At which pressure does the lattice parameter b of AlIn5N6 (Cm) reach 3.47 Å, within 0.01 Å? This is answered here by calculations with SevenNet-l3i5 in SevenNet 0.13.0. For reference, the available settings are 0, 2.5, 5, 7.5 and 10 GPa, and no others.

At 5 GPa, the first calculation yields 3.45 Å. The value so far is too low. Since pressure usually shortens the lattice parameters, the next run moves to 0 GPa, which gives 3.49 Å.

A linear estimate based on the two most recent runs points to about 2.5 GPa. Running at the nearest setting, 2.5 GPa, gives 3.47 Å. That is close enough to the target of 3.47 Å, and the search stops here.